The question here is which of 14 crystals of two elements has a volume per atom of 13.20 Å³, to within 0.60 Å³. We calculate the volume per atom for one candidate at a time with PBE in VASP 6.6.1. For every candidate, the mean atomic mass is known in advance and is listed below.

\begin{tabular}{lrr}
\hline
candidate & structure & mean atomic mass (u) \\
\hline
Mg7O & I-43m & 23 \\
NiSi3 & Pm-3n & 36 \\
KOs3 & P6\_3/mmc & 152 \\
Be3Bi2 & P6/mmm & 89 \\
SnO2 & cubic Laves & 50 \\
C3N & P6\_3/mmc & 13 \\
SnO3 & P4/mmm & 42 \\
Si2Sn & F-43m & 58 \\
Ti4W & I4/mmm & 75 \\
Nb3B & Im-3m & 72 \\
Zr2B & R3m & 64 \\
Ag2I & antifluorite & 114 \\
MgO & P-6m2 & 20 \\
SrNb & R-3m & 90 \\
\hline
\end{tabular}

Previous results for crystals of two elements point to a trend: a higher mean atomic mass mostly comes with a larger volume per atom. The search follows this trend. For KOs3, the first candidate, the calculated volume per atom is 26.95 Å³. The result is too high. Choosing a lower mean atomic mass, we take Nb3B, whose mean atomic mass is 72 u, and get 16.85 Å³. From a straight line through the last two results, the mean atomic mass we want is about 43 u. The nearest remaining candidate is SnO3 (42 u), giving 12.46 Å³. The last two results, taken on a straight line, reach the target at a mean atomic mass of approximately 47 u. The candidate closest to this value is SnO2 (50 u), for which the result is 12.90 Å³. This is the crystal in question, found after four runs.